Here we ask which of 11 films with (11-20) faces comes within 0.1 eV of an ionisation energy of 5.4 eV. Calculations with PBE in Quantum ESPRESSO are run for one candidate after another. From earlier calculations, we already know the band gap of each candidate. The table below lists these values.

<table>
<tr><th>candidate</th><th>crystal structure</th><th>film</th><th>band gap (eV)</th></tr>
<tr><td>GePb3C2(11-20)</td><td>P3m1</td><td>4.0 Å</td><td>0.50</td></tr>
<tr><td>Ga5As3P2(11-20)</td><td>R3m</td><td>4.0 Å</td><td>1.69</td></tr>
<tr><td>In2SbAs(11-20)</td><td>P3m1</td><td>9.0 Å</td><td>0.87</td></tr>
<tr><td>ZnCdHgS3(11-20)</td><td>P3m1</td><td>8.2 Å</td><td>1.41</td></tr>
<tr><td>Al5As3P2(11-20)</td><td>R3m</td><td>4.0 Å</td><td>2.07</td></tr>
<tr><td>GaBPN(11-20)</td><td>R3m</td><td>9.6 Å</td><td>0.94</td></tr>
<tr><td>Li3LaSeC(11-20)</td><td>P3m1</td><td>10.1 Å</td><td>0.99</td></tr>
<tr><td>YInN2(11-20)</td><td>R-3m</td><td>6.9 Å</td><td>0.17</td></tr>
<tr><td>CsKBr2(11-20)</td><td>R-3m</td><td>7.4 Å</td><td>3.53</td></tr>
<tr><td>GaCuS2(11-20)</td><td>P3m1</td><td>7.6 Å</td><td>0.82</td></tr>
<tr><td>CaCuP(11-20)</td><td>P6_3/mmc</td><td>6.1 Å</td><td>0.50</td></tr>
</table>

We can use what earlier results tell us about films with (11-20) faces. In these, the ones with a larger band gap mostly also have a higher ionisation energy, and this steers the search.

First up is YInN2(11-20). Its ionisation energy is 3.8 eV. That is too low, so next we take a crystal with a larger band gap: Ga5As3P2(11-20), whose band gap is 1.69 eV. It gives 5.4 eV. So this crystal is the one we were searching for, and we can stop here.